# Tuning the band gap of Ag2PbO2 (C2/c) by biaxial strain in the (001) plane

For Ag2PbO2 (C2/c), we look for the biaxial strain in the (001) plane that gives a band gap of 1.47 eV within 0.01 eV, using PBE calculations in Quantum ESPRESSO 7.5. The setup permits runs at -1.5, 0, +1.5 and +3 %. No intermediate or further settings enter the calculation.

The first run, at 0 %, gives 1.35 eV. The result falls short of the target. We test −1.5 % to learn which way the value moves and get 1.29 eV.

Drawing a straight line through the last two results, we expect the target at about +3.0 %. The run at +3 %, the nearest setting, yields 1.47 eV. That meets the tolerance, so no further run is needed.